**Point defects in crystals that contain sulfur screened for a target change in volume per atom**

Among 8 point defects in crystals that contain sulfur, one with a change in volume per atom of 0.8 % to within 0.1 % was sought. Candidates were calculated one at a time with PBE+D4 in CP2K 2026.2. Earlier calculations provide the distance to the site's neighbours of each candidate, as given in the table below.

| candidate | crystal structure | defect | mean distance to neighbours (Å) |
|---|---|---|---|
| Cd4TeSe2S | Pmm2 | 25% P | 2.5071 |
| ZnHgTeS | R3m | Sb-doped, cell of 28 atoms | 2.6265 |
| Cd4SeS3 | P3m1 | 6.25% In | 2.5640 |
| Zn3Cd2SeS4 | R3m | Br-doped, cell of 30 atoms | 2.6943 |
| Sr4Se3S | R-3m | I-doped, cell of 32 atoms | 3.2693 |
| SbSBr | Pnma | Cl-doped, cell of 24 atoms | 2.8340 |
| LiGaS2 | R3m | 7.14% Br | 2.7132 |
| Cd4TeS3 | P-43m | As-doped, cell of 32 atoms | 2.6114 |

In earlier results for point defects in crystals that contain sulfur, a larger distance to the site's neighbours usually came with a larger change in volume per atom. Candidates were selected with this in mind.

The first candidate is Cd4TeSe2S with 25% P, with a calculated change in volume per atom of -1.8 %.

Since the value falls short, a candidate with a larger distance to the site's neighbours comes next. That is Cl-doped SbSBr (2.8340 Å), which gives 0.8 %.

This matches 0.8 % within the tolerance, and the search ends with this crystal.